**Looking through crystals of two elements for a given transverse speed of sound**

We want a crystal with a transverse speed of sound of 4.4 km/s, give or take 0.1 km/s, from a set of 11 crystals of two elements. Each candidate gets its own PBEsol calculation in VASP. From earlier calculations, we already know the volume per atom of every candidate. The table lists them.

```
candidate    structure  volume per atom (Å³)
FeTe2             Pa-3                19.652
LiAl             Fd-3m                15.850
ScN          rock salt                11.184
BaAl4           I4/mmm                23.026
BaO        zinc blende                25.144
WN2              P-6m2                 9.454
V3Au             Pm-3n                13.890
GeSe         rock salt                21.499
NiRu2            P-62m                12.448
TiTc         CsCl type                14.417
YSb          NiAs type                29.559
```

For crystals of two elements, the volume per atom and the transverse speed of sound have mostly moved in opposite directions in earlier results. So we pick candidates with that in mind.

We start with FeTe2 and get 3.2 km/s. The result is too low. We move to V3Au, whose volume per atom is smaller at 13.890 Å³, and get 2.7 km/s. Against the rule of thumb, V3Au ends up further from the target. The volume per atom is not the only thing that matters here. Since the result is too low, we turn to WN2, which has a smaller volume per atom (9.454 Å³). It gives 4.4 km/s. This is the crystal we were looking for, so the search stops here.